Screening point defects in crystals that contain aluminium for a target maximum gap near the Fermi level

Which of 10 point defects in crystals that contain aluminium has a maximum gap near the Fermi level of 2.3 eV within 0.1 eV? Candidates calculated in turn with r2SCAN using VASP. Distance to the site's neighbours for each candidate, from earlier calculations:

| candidate | crystal structure | defect | mean distance to neighbours (Å) |
|---|---|---|---|
| Al5Ga3N8 | Pm | Sn-doped, cell of 32 atoms | 2.14 |
| AlInCdO4 | Imma | P-doped, cell of 28 atoms | 2.41 |
| Al2InN3 | P3m1 | Cd-doped, cell of 36 atoms | 2.24 |
| Al2Ga3InN6 | P3m1 | Cd-doped, cell of 48 atoms | 2.17 |
| AlGa3Sb2P2 | Cm | Te-doped, cell of 32 atoms | 2.71 |
| Na3AlP2 | Ibam | 12.5% Te | 2.84 |
| Al5InSb6 | Pm | Se-doped, cell of 24 atoms | 2.63 |
| AlPS4 | I-4 | 12.5% Ge | 2.21 |
| AlGa2As3 | P3m1 | Si-doped, cell of 24 atoms | 2.41 |
| AlAgO2 | P6_3/mmc | S-doped, cell of 32 atoms | 2.25 |

Guide for the search: in earlier results for point defects in crystals that contain aluminium, maximum gap near the Fermi level mostly falls as distance to the site's neighbours rises, a larger distance to the site's neighbours going with a smaller maximum gap near the Fermi level. First candidate: P-doped AlInCdO4. Maximum gap near the Fermi level: 0.5 eV. Below target, so smaller distance to the site's neighbours next: Cd-doped Al2Ga3InN6, distance to the site's neighbours 2.17 Å, gives 1.5 eV. This is too low, so the next candidate has a smaller distance to the site's neighbours: Sn-doped Al5Ga3N8, with 2.14 Å. It gives 3.0 eV. End of search, no crystal found. Bounds on distance to the site's neighbours implied by the results and the guiding rule: 2.14 Å to 2.17 Å. No untried candidate lies inside these bounds. Closest: Sn-doped Al5Ga3N8 (3.0 eV).